## Finding the biaxial strain in its plane that gives WS2 (single layer) the wanted minimum optical phonon frequency

This memo tracks a search on WS2 (single layer). The biaxial strain in its plane is varied until the minimum optical phonon frequency is 280.7 cm⁻¹ within 0.5 cm⁻¹. All runs use PBE in VASP. The run grid is fixed at -2, -1, 0, +1 and +2 %. Points between these settings cannot be run.

At 0 %, the first calculation gives 287.0 cm⁻¹. Too high, and one point cannot show the trend. Second run at +1 %: 283.8 cm⁻¹. The last two points, joined by a straight line, hit the target near +2.0 %. Next run: +2 %. Result: 280.4 cm⁻¹. The target was 280.7 cm⁻¹. This result is within the tolerance, so the search stops.